The task: find the biaxial strain in the (0001) plane at which MgZnTe2 (P3m1) has a density of 4.507 g/cm³, give or take 0.009 g/cm³. Each trial is a PBE+D3(BJ) calculation run in SIESTA 5.4.2. Only the settings -1.6, -0.8, 0, +0.8 and +1.6 % are open to us, so we work with these.

The first run, at +1.6 %, gives 4.461 g/cm³. So far the result is too low. Here it helps that stretching a crystal usually lowers its density. Following that, we move to +0.8 %, which gives 4.503 g/cm³. This is within the tolerance, so the search ends here.